# The band gap of Cs2Pb2BrCl5 (Cmmm) as a function of shear strain between [010] and [100]

For Cs2Pb2BrCl5 (Cmmm), we seek the shear strain between [010] and [100] at which the band gap comes to 1.78 eV within 0.01 eV, using PBEsol calculations in Quantum ESPRESSO. Calculations are available only at 0, +1.5, +3 and +4.5 %, so the answer must be chosen from these settings.

The first run, at 0 %, gives 1.89 eV.

A value above the target at the extreme first setting leaves only the settings on one side. Of these, +3 % comes next and yields 1.83 eV.

A straight line through the two latest results gives about +5.5 % for the target. The nearest available setting, +4.5 %, yields 1.79 eV.

The result is within the tolerance, which ends the search after three runs.